For Mg2TiO4 (P4_122), I look for the biaxial strain in the (001) plane that brings the band gap to 3.505 eV, with a tolerance of 0.007 eV. Each run is an LDA calculation in Quantum ESPRESSO 7.5. The settings at which I am able to carry out runs are -4.5, -3, -1.5 and 0 %.

I start with a run at 0 % and obtain 3.522 eV.

At the extreme setting I started from, the result was too high. With just one direction left open, −1.5 % is next, and it gives 3.505 eV. This result lies within the tolerance of the target value, so no further run is needed.